This section describes a search: at which biaxial strain in the (0001) plane does the band gap of La2SnPbO6 (R-3) come to 2.39 eV, within 0.01 eV? The calculations were done with PBE, using Elk. All structures used here were first relaxed with PBEsol. Keep in mind that calculations can be run only at -1, 0, +1 and +2 %, so the answer has to be one of these settings.

We start at −1 % and obtain 2.47 eV. Because the first run already sat at the end of the range and came out too high, every remaining setting lies on one side of it. We therefore continued with 0 % and obtained 2.42 eV.

A straight line through the last two runs reaches the target at about +0.6 %. The nearest available setting is +1 %, which gives 2.39 eV. That is close enough to the target of 2.39 eV, and the search stops after three runs.